## Searching crystals of three elements for a crystal with the wanted minimum direct gap

I search 12 crystals of three elements for a minimum direct gap of 1.1 eV, within 0.2 eV. Each candidate gets its own PW91 calculation in ABINIT. The structures come from an earlier relaxation with r2SCAN, not with the method used here. The table below lists the mean atomic mass of each candidate, which is already known.

| candidate | structure | mean atomic mass (u) |
|---|---|---|
| TiSiO4 | F-43m | 23.3 |
| SnSiO4 | F-43m | 35.1 |
| Tl3AsSe3 | R3m | 132.1 |
| Na3YBr6 | Fm-3m | 63.7 |
| BiSI | Pnma | 122.6 |
| Tl3BiSe3 | R3m | 151.3 |
| HfSiO4 | F-43m | 45.1 |
| SiGeO4 | F-43m | 27.5 |
| K2PtBr6 | Fm-3m | 83.6 |
| BaCaF4 | P4/mmm | 42.2 |
| SiCO4 | F-43m | 17.3 |
| Cs2TiCl6 | Fm-3m | 58.5 |

I let earlier results for crystals of three elements guide the choice. In those, the minimum direct gap is mostly smaller where the mean atomic mass is higher. The first candidate is BaCaF4, with a minimum direct gap of 6.6 eV. The value is too high. Next is Tl3BiSe3, with a higher mean atomic mass of 151.3 u, and it gives 1.0 eV. That is within the tolerance, so this is the crystal the search was for.